At which biaxial strain in the (100) plane does the density of Sn2SeS3 (Cm) reach 4.854 g/cm³, within 0.008 g/cm³? I ran PBE+D3(BJ) calculations in the unnamed code to find out. The settings we could run are -1.5, -0.75, 0, +0.75 and +1.5 %. Nothing in between was computed.

First run at 0 %: 4.888 g/cm³. Stretching a crystal usually lowers its density. Given that the value is too high, +0.75 % is the sensible next setting, and it gives 4.851 g/cm³. Close enough to the target of 4.854 g/cm³. Done after two runs.